## Finding the share of In replaced by Al that gives In2CO (P3m1) a target density

Using PBEsol in VASP 6.6.1, I searched for the share of In replaced by Al that gives In2CO (P3m1) a density of 5.824 g/cm³, within 0.200 g/cm³. The available settings are 0, 25, 50, 75 and 100 %, and I have no runs between them.

I start at 0 %, which gives 6.534 g/cm³.
At the extreme setting used first, the computed value is too high. The remaining settings lie on a single side, and 25 % is taken next. It gives 5.817 g/cm³.
This is within the tolerance, so I stopped after two runs.
Exactly 5.824 g/cm³ would correspond to about 24.8 %, interpolated between the runs.